We search 9 crystals that contain cobalt for a longitudinal speed of sound of 2.250 km/s, within 0.080 km/s, running SevenNet-l3i5 in SevenNet 0.13.0 for one candidate at a time. The table below lists the volume per atom for each candidate, taken from earlier calculations.

```
candidate            volume per atom (Å³)
CoHgAsBr (P3m1)                    23.706
Co3Ni2Cu3 (P2/m)                   11.138
VCo2PdSi2 (P2_1/m)                 12.417
Ga2Co3Sn2 (Cm)                     16.279
Co2Cu (I4/mmm)                     11.398
TiCo2RuSi8 (P4/mmm)                14.357
TaNb2Co7Mo3 (R3m)                  13.196
Zr4CoPt3Si4 (Pm)                   16.212
Cr2CoPb (Heusler)                  15.260
```

We choose candidates with one rule in mind: in earlier results for crystals that contain cobalt, those with a larger volume per atom mostly had a lower longitudinal speed of sound.

For VCo2PdSi2, the first crystal calculated, the longitudinal speed of sound is 6.039 km/s. The last value is too high. A larger volume per atom points to CoHgAsBr, at 23.706 Å³, which gives 2.251 km/s. This is the crystal we were looking for, so the search ends here.